Which of the crystals that contain aluminium has the longitudinal speed of sound we want?

Here we have 10 crystals that contain aluminium, and we look for one with a longitudinal speed of sound of 6.38 km/s, within 0.10 km/s. The longitudinal speed of sound is calculated for one candidate at a time with PBE+D3(BJ) in CP2K.

Before we start, it helps to look at the mean nearest-neighbour distance of each candidate. These values come from earlier calculations:

| candidate | structure | mean nearest-neighbour distance (Å) |
|---|---|---|
| MgAlSe2I | P2/m | 2.62 |
| Al4As3P | P-4m2 | 2.43 |
| AlN | wurtzite | 1.89 |
| InAlSb2 | P-4m2 | 2.72 |
| InAlSb2 | R3m | 2.71 |
| Al2GaSb2As | P3m1 | 2.56 |
| AlGaInP3 | Imm2 | 2.40 |
| AlGaSbAs | Pm | 2.53 |
| LiAlAg2 | Heusler | 2.69 |
| AlInAs2 | P-4m2 | 2.52 |

For crystals that contain aluminium, a larger mean nearest-neighbour distance mostly goes with a lower longitudinal speed of sound, as earlier results show. That helps us decide which candidate to try.

The first candidate is AlInAs2, which gives 4.74 km/s.

To bring the value up, we go to a crystal with a smaller mean nearest-neighbour distance: AlGaInP3, at 2.40 Å. This gives 5.92 km/s.

Since the result is too low, the next candidate should have a smaller mean nearest-neighbour distance. We take AlN (1.89 Å) and get 10.50 km/s.

Here the search comes to an end without a hit. To see why, look at the range: based on what we have computed and the rule behind the search, the mean nearest-neighbour distance should sit between 1.89 Å and 2.40 Å. Every candidate still left lies outside it. Of the crystals we did compute, AlGaInP3 came closest, with 5.92 km/s.